At which strain along [0001] under uniaxial stress does the mean nearest-neighbour distance of Y3Pd4 (R-3) reach 2.8694 Å, within 0.0001 Å? We answer this with PET-MAD-S 1.6 calculations in UPET. Runs are possible only at 0, +1.5, +3 and +4.5 %, so the answer is limited to these settings.

The first run, at 0 %, gives 2.8609 Å.

So far the result is too low. It is known that stretching a crystal usually moves its atoms apart. This points to +1.5 % as the next setting, which yields 2.8688 Å.

Since the last step fell short, we go on to +3 %, which returns 2.8691 Å.

From the last two runs, a linear estimate gives +4.5 %. At +4.5 %, the closest available setting, the result is 2.8696 Å.

No setting meets the tolerance. The target of 2.8694 Å lies between the results for +3 % and +4.5 %, which are neighbouring settings, but neither is close enough. The nearer one is +4.5 %, with 2.8696 Å. A straight line between the two results reaches the target at about +3.9 %.